Finding the share of S replaced by Te that gives Co3Ni3Sn4S4 (Cm) the wanted volume per atom

At which share of S replaced by Te does the volume per atom of Co3Ni3Sn4S4 (Cm) reach 16.670 Å³, within 0.100 Å³? I answer this question with PBEsol calculations in the unnamed plane-wave code. I can only run the calculation at the following settings: 0, 25, 50 and 75 %.

At 0 % the calculation gives 15.309 Å³. The first run sat at one end of the available settings and fell short. That leaves me settings on one side only. The next is 25 %, and it gives 15.989 Å³. A linear estimate based on the last two runs gives about 50 %. Since 50 % is the nearest setting available, I run it and find 16.670 Å³. The result is close enough to the target, so I end the search after three runs.